The task is to find, among 11 crystals that contain oxygen, one with a minimum direct gap of 4.354 eV ± 0.200 eV. Candidates are calculated one after another with PBE0 in VASP. The geometries come from a prior relaxation with PBE+D3(BJ), a method other than the one used for the properties. Known values of the mean atomic mass for the candidates are as follows.

```
candidate          mean atomic mass (u)
AlHO2 (Pmmn)                      15.00
ZnO (P6_3/mmc)                    40.69
ZnO (P4_2/mnm)                    40.69
HgO (P3_221)                     108.29
ZnO (zinc blende)                 40.69
V2O5 (Pmmn)                       25.98
Ge2CO2 (I-4m2)                    37.85
LiHO (P4/nmm)                      7.98
AlHO2 (Pnnm)                      15.00
ZrGePb2O6 (Pmm2)                  67.42
LiHO (Cmcm)                        7.98
```

A guide for the search comes from earlier results for crystals that contain oxygen. Within this group, a higher mean atomic mass mostly goes with a smaller minimum direct gap.

1. The first candidate is AlHO2 (Pmmn), with a minimum direct gap of 7.613 eV.
2. Since the value is too high, the next crystal should have a higher mean atomic mass. The choice is ZrGePb2O6, at 67.42 u, and it yields 4.134 eV.
3. Because the last result falls short of the target, ZnO (P4_2/mnm) is taken next for its lower mean atomic mass of 40.69 u. Its result is 3.170 eV.
4. ZnO (P4_2/mnm) takes the value further from the target, not closer, which shows that the mean atomic mass is only part of the picture. The search carries on. Since the value is too low, the next crystal should have a lower mean atomic mass. The choice is V2O5, at 25.98 u, and it yields 4.401 eV.

The result matches the target of 4.354 eV within the tolerance, and this crystal is the one sought. The search ends after four runs.